Which biaxial strain in the (0001) plane gives MgZnO2 (R-3m) a minimum direct gap of 3.118 eV, to within 0.010 eV? We find out by calculating with PBEsol in the unnamed code. The runs are limited to -4.5, -3, -1.5 and 0 %, and nothing in between.

Our first try is at −4.5 %, and it comes out at 3.146 eV. Starting at an end of the range, we get a value that is too high. That leaves one direction to search in. −1.5 % comes next and gives 3.001 eV. Since −4.5 % and −1.5 % bracket the target, we go to −3 %, between the two, and get 3.082 eV. The target of 3.118 eV falls between the results for −4.5 % and −3 %, two neighbouring settings, but neither result lands within the tolerance. The closer one is −4.5 %, at 3.146 eV. If we draw a straight line between the two results, it reaches 3.118 eV at about −3.8 %.